### Share of Se replaced by S required for a given maximum zone-centre vibration frequency of Zn2AlAgSe4 (I-42m)

Calculations with PET-MAD-S 1.6, carried out in UPET, are used to find the share of Se replaced by S that brings the maximum zone-centre vibration frequency of Zn2AlAgSe4 (I-42m) to 351.2 cm⁻¹, within 4.0 cm⁻¹. The data cover the settings 0, 25, 50, 75 and 100 % and no others.

A first calculation at 100 % returns 435.9 cm⁻¹.

Too high a value at the very first setting, which lies at one end of the range, leaves settings on one side only. Of these, 50 % is tried next and gives 412.1 cm⁻¹.

The direction was right but the step too small. At 25 %, further on, the result is 406.1 cm⁻¹.

Moving further in the same direction, to 0 %, gives 352.5 cm⁻¹.

With that, the result lies within the tolerance, and the search stops after four runs.